The goal is a band gap of 6.37 eV for RbLiMgF4 (P4/mmm), within 0.02 eV, by adjusting the pressure. The runs below were done with r2SCAN in Quantum ESPRESSO. All structures used here come from an earlier relaxation with PBEsol. Only the following settings can be run: 0, 2, 4 and 8 GPa.

I started at 8 GPa, which gives 6.73 eV. The first run used a setting at one end of the range, and its value came out too high. That leaves only the settings on one side, so the next run uses 2 GPa. It gives 6.51 eV. The linear estimate from the last two runs is about -1.8 GPa. The nearest setting I can use is 0 GPa, and it gives 6.36 eV. This result is close enough to 6.37 eV, and the search ends after three runs.

The full list of runs, in the order they were carried out, is below.

```
pressure (GPa)  band gap (eV)
8                        6.73
2                        6.51
0                        6.36
```